Adjusting pressure to reach a target minimum direct gap for GaAs (zinc blende)

Using G0W0@PBE in ABINIT, I search for the pressure that gives GaAs (zinc blende) a minimum direct gap of 1.56 eV, with a tolerance of 0.04 eV. I took the structures from an earlier relaxation with PBEsol. The workflow only runs at a fixed set of settings, so I can choose among 0, 2, 4 and 6 GPa and no other values.

Starting at 4 GPa, I get 1.45 eV. The value is below the target. With a single run I cannot tell which direction raises it, so I try 2 GPa next and get 1.23 eV. Going the other way from the last step, I run at 6 GPa and obtain 1.65 eV. This search found no setting within the tolerance. The target, 1.56 eV, lies between the results of the neighbours 4 GPa and 6 GPa. I keep 6 GPa as the closest, with 1.65 eV, and a linear estimate between the two gives about 5.1 GPa.